The question here is which biaxial strain in the (001) plane gives HfSiSe (P4/nmm) a density of 8.78 g/cm³, within 0.02 g/cm³. I calculated it with PBEsol in GPAW. I have -2, -1, 0, +1 and +2 % to choose from when setting up runs, and nothing in between.

First run: +1 %, result 8.88 g/cm³. The result so far is too high. Since stretching a crystal usually lowers its density, I moved to +2 %, which gives 8.77 g/cm³.

This run meets the target. The answer is +2 %, giving 8.77 g/cm³. Interpolated between runs, 8.78 g/cm³ falls at roughly +1.91 %.